# Finding the share of Br replaced by I at which MgSnBr6 (single layer) has the required band gap

At which share of Br replaced by I does the band gap of MgSnBr6 (single layer) reach 1.182 eV, within 0.040 eV? This is answered with PBE calculations in GPAW 26.7.0. Calculations can be carried out only at the following settings: 0, 16.7, 66.7, 83.3 and 100 %.

Starting at 0 %, the result is 2.082 eV. With the first run at the end of the available range and its result too high, all remaining candidates lie on one side. 66.7 % is tried next and gives 1.270 eV. Since the last step was too small, the next run goes further, to 83.3 %, and gives 1.063 eV. None of the available settings gives a result within the tolerance. The target of 1.182 eV falls between the results of the neighbouring settings 66.7 % and 83.3 %. 66.7 % is the closer of the two, with 1.270 eV, and a straight line between both results meets the target at about 74 %.

In order of execution, the runs discussed so far are summarized below.

\begin{tabular}{lr}
\hline
share replaced (\%) & band gap (eV) \\
\hline
0 & 2.082 \\
66.7 & 1.270 \\
83.3 & 1.063 \\
\hline
\end{tabular}